We looked for a crystal among 12 crystals of space group Pmm2 whose bulk modulus is 186 GPa, with a tolerance of 9 GPa. Each candidate was calculated in turn with MACE-MPA-0 in MACE. Here are the volumes per atom of all the candidates, as found in earlier calculations.

| candidate | volume per atom (Å³) |
|---|---|
| Zr3HfC2N2 | 12.54 |
| Fe2CoNi4Pt | 11.89 |
| RbCd3HgAs3 | 28.26 |
| Al3BSb2As2 | 23.68 |
| Al2GaBN4 | 9.58 |
| Cd4Te2SeS | 32.16 |
| PdPt5Si5Ge | 14.68 |
| TaW3C2N2 | 10.37 |
| TiTaGe2 | 16.38 |
| MnFeNi6 | 11.26 |
| TaCo8NiW2 | 11.85 |
| GaIn3P4 | 25.23 |

Among crystals of space group Pmm2, earlier results show that a lower bulk modulus is mostly found where the volume per atom is larger. This guided our choice.

1. The first candidate is GaIn3P4, and its bulk modulus comes out as 70 GPa.
2. Since this is too low, the next candidate should have a smaller volume per atom. We chose TiTaGe2 (16.38 Å³) and got 149 GPa.
3. A linear estimate based on the last two results gives a volume per atom of about 12.24 Å³. Of the remaining crystals, Zr3HfC2N2 is closest at 12.54 Å³, and its result is 260 GPa.
4. From a straight line through the last two results, the target lies at a volume per atom of about 15.10 Å³. The nearest candidate left is PdPt5Si5Ge, with 14.68 Å³, giving 178 GPa.

This matches 186 GPa within the tolerance, so the search is over.